Maximum zone-centre phonon frequency without LO shift of GaInCu2O4 (P-3m1) as a function of biaxial strain in the (0001) plane

We look for the biaxial strain in the (0001) plane at which GaInCu2O4 (P-3m1) has a maximum zone-centre phonon frequency without LO shift of 698.77 cm⁻¹. A deviation of up to 0.80 cm⁻¹ is accepted. Each run is a PBE calculation with the unnamed code. Only the settings -2.4, -1.2, 0, +1.2 and +2.4 % are available for runs.

At +2.4 %, the first calculation gives 682.77 cm⁻¹.

Run one sat at the edge of the available settings. The value it gave was too low. So the search can only move one way from here. Next up is +1.2 %, which gives 686.71 cm⁻¹.

A linear estimate from the last two points puts the target near -2.5 %. We run -2.4 %, the closest setting. It gives 698.82 cm⁻¹.

That is within the tolerance of the target. The search ends here.